For SrSiO3 (cubic perovskite), the biaxial strain in the (001) plane is sought that brings the mean nearest-neighbour distance to 1.9647 Å, within 0.0009 Å, using r2SCAN calculations in VASP. No setting other than -1.5, -1, -0.5 and 0 % can be run.

Starting at -1 %, the value is 1.9703 Å. So far the result is too high. Because stretching a crystal usually moves its atoms apart, the search moves to -1.5 %. The result there is 1.9641 Å. This matches the target within the tolerance. The search ends here, after two runs.